Task: find, among 13 crystals of space group P3m1, a crystal whose phonon-limited hole mobility at 300 K is 179.92 cm²/(V s) (tolerance 10.00 cm²/(V s)). Method: r2SCAN, program: VASP, one candidate per run. Mobilities combine HSE06 bands (VASP) with GGA electron–phonon couplings (Quantum ESPRESSO). From earlier calculations, the effective hole mass of every candidate is known. The values are:

| candidate | hole mass (mₑ) |
|---|---|
| MgSnPbS3 | 0.236 |
| AlGaInP3 | 0.285 |
| Sc2AlInN4 | 0.632 |
| Al2BAs3 | 0.244 |
| ZnBeTe2 | 0.333 |
| MgCdSnS3 | 0.566 |
| AlGaTlP3 | 0.203 |
| YAgS2 | 0.998 |
| Al2BAsP2 | 0.322 |
| Al2InP3 | 0.329 |
| ZnCdTe2 | 0.261 |
| Al2InAsP2 | 0.292 |
| AlGa2P3 | 0.283 |

For crystals of space group P3m1, earlier results indicate that the phonon-limited hole mobility at 300 K is mostly lower where the effective hole mass is larger. The choice of candidates follows this trend.

First candidate: MgCdSnS3, with 29.20 cm²/(V s). To raise the result, AlGa2P3 is taken next, with a smaller effective hole mass of 0.283 mₑ. It gives 184.06 cm²/(V s). This crystal meets the target 179.92 cm²/(V s) within the tolerance, so it is the one sought. The search ends after two runs.